### Crystals that contain indium: looking for a chosen Debye temperature

I look for a Debye temperature of 223.5 K, within 20.0 K, among 12 crystals that contain indium. The calculations are done with MACE-MPA-0+D3(BJ) in MACE, one crystal at a time.

What I have to start with is the mean atomic mass of each candidate, listed below.

```
candidate	structure	mean atomic mass (u)
ScInCdO4	R3m	48
Ga3InSb4	P-43m	101
AlGa2InSbP3	Pm	62
AlInBi2	F-43m	140
Ga2In2Sb3As	R3m	101
ScZn3InO6	R3m	41
LiInSe2	P-4m2	70
Y2ScInN4	P2/m	49
YSc2In2N5	R-3m	48
Al2GaInN4	P-4m2	37
ScTa2InO8	P2	54
Lu2GaInO6	P-6m2	63
```

I rely on a pattern seen earlier for crystals that contain indium: those with a higher mean atomic mass mostly show a lower Debye temperature.

The first candidate is Y2ScInN4. It gives 614.1 K.

Too high, then. I move to Ga3InSb4, whose mean atomic mass is higher at 101 u, and get 214.7 K.

That is within the tolerance, so this is the crystal I was looking for.